The question is which share of Al replaced by Pb gives Al4As3P (Pmm2) a distance to the site's neighbours of 2.707 Å, with a tolerance of 0.002 Å. Runs with MACE-MPA-0 in MACE 0.3.16 settle it. Our calculations admit no settings other than 0, 6.25, 12.5 and 25 %.

We begin at 0 % and obtain 2.468 Å. The search begins at one end of the available settings. The result lies below the target, which points the search inward. The run with 12.5 % follows and gives 2.712 Å. The runs at 0 % and 12.5 % lie on either side of the target, so 6.25 %, between them, comes next. It returns 2.707 Å. This lies within the tolerance, and the search ends after three runs.